Out of 9 films that contain molybdenum, one with a surface energy of 3.056 J/m² is wanted, within 0.080 J/m². The surface energy of each candidate is calculated separately, with MACE-MPA-0 in MACE.

Previous calculations provide the mean nearest-neighbour distance for all candidates, summarised here.

| candidate | crystal structure | film | mean nearest-neighbour distance (Å) |
|---|---|---|---|
| MoP4(010) | C2/c | 11.1 Å | 2.22 |
| MnMo(010) | Cmmm | 8.5 Å | 2.58 |
| IrMo(10-10) | R-3m | 3.9 Å | 2.62 |
| NbWMo(100) | Fmm2 | 4.8 Å | 2.64 |
| CoMo2S4(001) | C2/m | 16.1 Å | 2.29 |
| W2Mo(010) | Cmmm | 9.5 Å | 2.69 |
| W2Mo3(100) | C2/m | 12.8 Å | 2.67 |
| W4Mo3(101) | I4/mmm | 9.3 Å | 2.68 |
| NiRuMo(001) | C2/m | 18.0 Å | 2.56 |

For films that contain molybdenum, earlier results indicate that the surface energy is mostly higher where the mean nearest-neighbour distance is larger. The choice of candidates follows this trend. First, MnMo(010) is calculated, giving 2.565 J/m². Since the value is too low, the next choice is W2Mo(010), with a larger mean nearest-neighbour distance of 2.69 Å. The result is 3.679 J/m². A linear estimate puts the target at a mean nearest-neighbour distance of about 2.63 Å. Of the remaining crystals, IrMo(10-10) comes closest with 2.62 Å, and its calculation gives 2.594 J/m². A linear estimate from the last two results places the target near a mean nearest-neighbour distance of 2.65 Å. The closest remaining candidate is NbWMo(100) (2.64 Å), which gives 3.095 J/m². This is the crystal the search was looking for.